Transverse speed of sound among crystals that contain tungsten

We look among 10 crystals that contain tungsten for one with a transverse speed of sound of 4.3 km/s, within 0.1 km/s. Each candidate is calculated separately with rev-vdW-DF2 in CP2K 2026.2. The following table gives the known mean atomic mass of each candidate.

| candidate | structure | mean atomic mass (u) |
|---|---|---|
| WO3 | ReO3 type | 58.0 |
| WN | wurtzite | 98.9 |
| WSe2 | Pa-3 | 113.9 |
| TaNbW2 | F-43m | 160.4 |
| TaW2Mo | F-43m | 161.1 |
| TaW | Cmmm | 182.4 |
| WC | wurtzite | 97.9 |
| WAs2 | I4/mcm | 111.2 |
| TaW | CsCl type | 182.4 |
| WO3 | P4/nmm | 58.0 |

Earlier results for crystals that contain tungsten show that those with a higher mean atomic mass mostly have a lower transverse speed of sound. We use this to decide which candidate to try next.

We start with TaW2Mo and obtain 2.7 km/s. The result is below target, so WO3 (ReO3 type), with a lower mean atomic mass of 58.0 u, is next. It gives 4.3 km/s. The search ends here, since this is the crystal we wanted.